Here we look for a shear strain between [001] and [010] that brings the mean nearest-neighbour distance of GaAl3As4 (Cm) to 2.4462 Å. The tolerance is 0.0009 Å. The runs use r2SCAN in GPAW. Pick from 0, +1.5, +3 and +4.5 %. Those are the only settings we can run.

The first try is at 0 %, and it gives 2.4571 Å. Since the first setting was at the end of the list and gave a value that is too high, the remaining settings all lie on one side. We take +3 %. The result is 2.4489 Å.

Using a straight line through the last two runs, we expect the target near +4.0 %. The closest setting is +4.5 %, and it gives 2.4446 Å. The target of 2.4462 Å is bracketed by +3 % and +4.5 %, which are neighbouring settings. Both results still fall outside the tolerance. We report +4.5 % as the closest, with 2.4446 Å. If we draw a straight line between the two results, the target sits at about +3.9 %.